Thickness of a film with (100) faces needed for a given density of states near the Fermi level in VReSi4 (C2/m)

At what thickness of a film with (100) faces is the density of states near the Fermi level of VReSi4 (C2/m) equal to 0.485 states/eV per atom, within 0.050 states/eV per atom? PBEsol calculations in Quantum ESPRESSO give the answer. The structures used here are PBE relaxations. Runs are possible only at the following settings: 3.9, 7.7, 11.6 and 15.4 Å.

The search starts at 7.7 Å, with a result of 0.693 states/eV per atom. The value is above the target. With one run the direction is unknown, so a second run follows at 3.9 Å. It gives 1.391 states/eV per atom. The last step went the wrong way. The next run goes to the other side, at 15.4 Å, and gives 0.453 states/eV per atom. That result is close enough to 0.485 states/eV per atom. The search stops after three runs.

The table gives every run from this text in the order it was made.

| thickness (Å) | DOS within 0.2 eV of the Fermi level (states/eV per atom) |
|---|---|
| 7.7 | 0.693 |
| 3.9 | 1.391 |
| 15.4 | 0.453 |